Among 10 crystals of two elements, one was sought whose Fermi velocity came to 4.8 ×10⁵ m/s, to within 0.1 ×10⁵ m/s. The candidates were calculated one by one with BLYP, using Quantum ESPRESSO. Relaxation of the crystal structures had been carried out earlier, with PBEsol. For every candidate, the mean atomic mass had been known beforehand. The values are given below.

```
candidate        mean atomic mass (u)
FePd (P4/mmm)                   81.13
FePt (P4/mmm)                  125.46
Ni3Pd (Pmmm)                    70.62
CuSe (P4_2/mmc)                 71.26
FeNi (P4/mmm)                   57.27
Fe2Pd (I4/mmm)                  72.70
Co3Cu (P-6m2)                   60.09
CuO (P4_2/mmc)                  39.77
TiS (NiAs type)                 39.96
Fe2Ni (I4/mmm)                  56.79
```

In choosing among the candidates, use was made of earlier results for crystals of two elements: those with a higher mean atomic mass had mostly shown a higher Fermi velocity.

A first calculation, for Ni3Pd, gave a Fermi velocity of 2.2 ×10⁵ m/s. The result fell short of the target, and a candidate with a higher mean atomic mass was chosen, FePt at 125.46 u. This gave 5.3 ×10⁵ m/s. Too high a value led to FePd, whose mean atomic mass of 81.13 u was lower. The calculation gave 4.8 ×10⁵ m/s. This result met the target of 4.8 ×10⁵ m/s within the tolerance, so the crystal sought had been identified after three runs.